At which strain along the line at right angles to a shortest lattice vector under uniaxial stress does the band gap of ZrPtS4 (single layer) reach 1.471 eV, within 0.010 eV? Calculations with HSE06@PBE in GPAW 26.7.0 answer this. The crystal structures were relaxed beforehand with another method, PBEsol. Only the values -2, -1, 0, +1 and +2 % can be sampled in the calculations.

The search begins at +2 %, which gives 1.578 eV.
Run one used the outermost setting, and the value came out too high. The remaining settings are all on one side. The search moved to +1 %. This run gave 1.527 eV.
A straight line through the last two runs reaches the target at about -0.1 %. The nearest available setting is 0 %, which gives 1.473 eV.
The result is within the tolerance, so the search stops. In total we made three runs.

All runs described above are listed below in the order they were made.

\begin{tabular}{lr}
\hline
strain (\%) & band gap (eV) \\
\hline
2 & 1.578 \\
1 & 1.527 \\
0 & 1.473 \\
\hline
\end{tabular}